To find which of 11 crystals that contain ruthenium reaches a maximum zone-centre phonon frequency without LO shift of 398.5 cm⁻¹ within 20.0 cm⁻¹, the candidates are calculated in turn with PET-OMat-S in UPET 0.3.1. Previous calculations have determined the volume per atom of each candidate. These values are collected in the table below.

| candidate | volume per atom (Å³) |
|---|---|
| PtIrRuMo3 (Amm2) | 15.05 |
| Ni3Ru5 (Pmm2) | 12.80 |
| CuRuMo2 (P4mm) | 14.41 |
| TiRu2WN2 (P4mm) | 12.06 |
| Co4RuSi10 (C2/m) | 13.20 |
| TaNbRu2 (P2/m) | 16.10 |
| Fe3RuN (C2) | 11.38 |
| SrCaHfRuO6 (F-43m) | 13.00 |
| HfRu2N3 (P-3m1) | 10.30 |
| AgPd2Ru (Heusler) | 15.94 |
| Al6Cu3PtRu2 (P4/mmm) | 13.64 |

Earlier results for crystals that contain ruthenium show that those with a larger volume per atom mostly have a lower maximum zone-centre phonon frequency without LO shift. The next candidate is chosen with this in mind.

The first calculation is for Fe3RuN. Its maximum zone-centre phonon frequency without LO shift comes out as 620.6 cm⁻¹. The last result exceeds the target, so SrCaHfRuO6 is calculated next, with a larger volume per atom of 13.00 Å³. It gives 832.4 cm⁻¹. With SrCaHfRuO6, the result moved away from the target instead of toward it. The volume per atom is a useful guide but not a complete one, and the search continues. Because the value is too high, the search turns to TaNbRu2, which has a larger volume per atom (16.10 Å³). The calculation gives 230.0 cm⁻¹. The last two results, joined by a straight line, meet the target at a volume per atom of about 15.23 Å³. Of the remaining crystals, PtIrRuMo3 (15.05 Å³) is closest. It gives 231.7 cm⁻¹. Since the value is too low, a candidate with a smaller volume per atom is chosen next. This is Al6Cu3PtRu2, whose volume per atom is 13.64 Å³, and its result is 402.6 cm⁻¹. This crystal is the one that was looked for, so the search ends here.